At which pressure does the density of MoP (WC type) reach 7.530 g/cm³, within 0.010 g/cm³? Calculations with PBEsol in VASP 6.6.1 answer this. Calculations are available only at the following settings: 0, 2.5, 5 and 10 GPa.

We start at 10 GPa and obtain 7.750 g/cm³.

The value so far is too high. Since pressure raises the density, the next run moves to 5 GPa, which gives 7.605 g/cm³.

The linear estimate from the last two runs is about 2.4 GPa. We take 2.5 GPa, the nearest setting available, and obtain 7.529 g/cm³.

With this value inside the tolerance, no further runs are needed.